Among 11 crystals of space group Pmmm, one with a minimum direct gap of 1.982 eV, within 0.080 eV, was sought. Candidates were calculated one after another with PBEsol in GPAW.

The table below records the formation energy of each candidate, taken from earlier calculations.

| candidate | formation energy (eV/atom) |
|---|---|
| BaZrHfPbO6 | −2.95 |
| CsPbIBrCl | −1.37 |
| HfSi2GeO8 | −2.49 |
| SrHfTiPbO6 | −2.86 |
| Ca6As2Br3Cl3 | −1.97 |
| ZrHfTi2O8 | −3.26 |
| Cs2SnPbBr3Cl3 | −1.45 |
| Mg3HgF8 | −2.93 |
| RbPbIBrCl | −1.31 |
| Rb2SrSnIBr5 | −1.61 |
| HfSnO4 | −2.63 |

The choice of candidates followed a trend seen in earlier results for crystals of space group Pmmm: where the formation energy was higher, the minimum direct gap was mostly smaller.

1. The search began with Rb2SrSnIBr5, which gave 1.128 eV.
2. Too low. A lower formation energy was sought, and HfSi2GeO8, at −2.49 eV/atom, gave 1.581 eV.
3. Below target, so the search moved to a lower formation energy: SrHfTiPbO6 (−2.86 eV/atom) gave 2.388 eV.
4. Linear estimate of the formation energy at the target: about −2.67 eV/atom. Nearest remaining candidate: HfSnO4 (−2.63 eV/atom). Result: 2.004 eV.

It matched 1.982 eV within the tolerance, which identified it as the crystal looked for. The search took four runs.